### Finding among crystals of three elements a crystal with a given band gap

This search looks among 12 crystals of three elements for one whose band gap equals 2.39 eV, within 0.20 eV. Candidates are calculated one after the other with G0W0@PBE in VASP. The crystal structures used here were relaxed beforehand with PBEsol. Each candidate's mean atomic mass is already known. The table below lists these values.

| candidate | mean atomic mass (u) |
|---|---|
| ZnHgS2 (P6_3mc) | 82.52 |
| Na3PSe4 (I-43m) | 51.98 |
| CaMgS2 (P4/mmm) | 32.13 |
| Ga3AlAs4 (P-4m2) | 66.98 |
| Sr3BiN (Pm-3m) | 97.17 |
| MgHgS2 (P3m1) | 72.25 |
| B3AsP2 (Pmm2) | 28.22 |
| SiGeO4 (C222_1) | 27.45 |
| LiYSe2 (R-3m) | 63.45 |
| CuBiO2 (P2_1/m) | 76.13 |
| NaAlH4 (I4_1/a) | 9.00 |
| ZrSnO4 (Cmmm) | 45.66 |

Previous results for crystals of three elements point to a common trend, in which candidates with a higher mean atomic mass mostly have a smaller band gap. This trend is used to pick the next candidate. The search begins with Sr3BiN, which gives 0.54 eV. Because the value is too low, the search turns to CuBiO2, which has a lower mean atomic mass (76.13 u). The calculation gives 1.14 eV. By a straight line through the two latest results, the target lies near a mean atomic mass of 32.30 u. So next is CaMgS2, at 32.13 u: 3.48 eV. The last two results, joined by a straight line, meet the target at a mean atomic mass of about 52.63 u. Of the remaining crystals, Na3PSe4 (51.98 u) is closest. It gives 2.36 eV. The search is complete after four runs, because this crystal matches the target within the tolerance.